### Choosing among films with (11-20) faces to match a set electron affinity

Using vdW-DF2 in SIESTA, we look through 11 films with (11-20) faces one by one for an electron affinity of 0.75 eV, within 0.10 eV. The crystal structures were relaxed beforehand with PBE. From previous calculations, the band gap of each candidate is as follows.

```
candidate        crystal structure    film  band gap (eV)
KCaCO3F(11-20)               P-6m2  12.9 Å           3.88
Ga2SbAs(11-20)                P3m1   6.3 Å           0.50
LiNbO3(11-20)                  R3c   7.8 Å           2.96
ZnGeN2(11-20)                  R3m   4.8 Å           0.49
Ga2PN(11-20)                  P3m1   7.1 Å           1.01
B2PN(11-20)                    R3m   8.7 Å           0.68
Al5As3P2(11-20)                R3m   8.0 Å           1.54
MgSnN2(11-20)                 P3m1   8.6 Å           0.24
K2HCl(11-20)                  R-3m   4.3 Å           3.49
Na3ICl2(11-20)               P-3m1   8.5 Å           3.21
MnCdTe2(11-20)                 R3m   6.9 Å           0.15
```

The choice is guided by earlier results for films with (11-20) faces, in which candidates with a larger band gap mostly have a smaller electron affinity. A first calculation, for LiNbO3(11-20), yields an electron affinity of 4.54 eV. The result is too high. Choosing a larger band gap, we take K2HCl(11-20), whose band gap is 3.49 eV, and get 0.74 eV. This is the crystal in question, found after two runs.